# Tuning the mean nearest-neighbour distance of Al3AsP2 (P3m1) by shear strain between [1-100] and [11-20]

This entry determines, by LDA calculations in GPAW 26.7.0, the shear strain between [1-100] and [11-20] at which Al3AsP2 (P3m1) attains a mean nearest-neighbour distance of 2.3671 Å within 0.0006 Å. The available settings are limited to 0, +2.25, +4.5 and +6.75 %. No other settings can be run.

The first run, at +6.75 %, gives 2.3554 Å. The first run used a setting at one end of the available range, and its result was too low. Only the settings on one side of it are left, so I run +4.5 % next. It gives 2.3612 Å. Drawing a straight line through the two latest results, I expect the target at roughly +2.2 %. The nearest setting I can use is +2.25 %. It gives 2.3641 Å. A straight line through the last two runs reaches the target at about -0.1 %. The nearest setting available is 0 %, which gives 2.3667 Å. This is within the tolerance, so I stop here.

For reference, here are all the runs described so far, in the order they were made.

```
strain (%)	mean nearest-neighbour distance (Å)
6.75	2.3554
4.5	2.3612
2.25	2.3641
0	2.3667
```